Which of the crystals that contain tin meets the formation energy requirement

Which of 9 crystals that contain tin has a formation energy of −0.6732 eV/atom, within 0.0200 eV/atom? To answer this, the formation energy is calculated with rVV10 in VASP 6.6.1 for one candidate after another. Earlier calculations give the volume per atom of each candidate, as listed below.

| candidate | structure | volume per atom (Å³) |
|---|---|---|
| NbSnSe2S2 | P-3m1 | 23.1 |
| SnSe | Pnma | 29.0 |
| ZrSnTe2S2 | P-6m2 | 27.1 |
| BeSnS2 | P-6m2 | 24.7 |
| ZrSnSeS3 | P3m1 | 24.3 |
| SnS | Pnma | 26.0 |
| ZnGe2SnO5 | P3m1 | 15.0 |
| ZnSnS2 | P-6m2 | 27.9 |
| Ge3Sn5Te4 | Cm | 34.5 |

For crystals that contain tin, earlier results indicate that the formation energy is mostly higher where the volume per atom is larger. The choice of candidates follows this trend. The first candidate is ZrSnTe2S2, and its formation energy comes out at −0.4467 eV/atom. The result is above the target. We therefore move to a crystal with a smaller volume per atom, namely ZrSnSeS3 (24.3 Å³), which gives −0.9901 eV/atom. A linear estimate from the last two results places the target near a volume per atom of 25.9 Å³. The closest remaining candidate is SnS (26.0 Å³), which gives −0.6135 eV/atom. From the last two results, a straight line reaches the target at a volume per atom of roughly 25.7 Å³. The remaining candidate closest to this is BeSnS2, at 24.7 Å³, and it gives −0.6604 eV/atom. This is the crystal the search was looking for.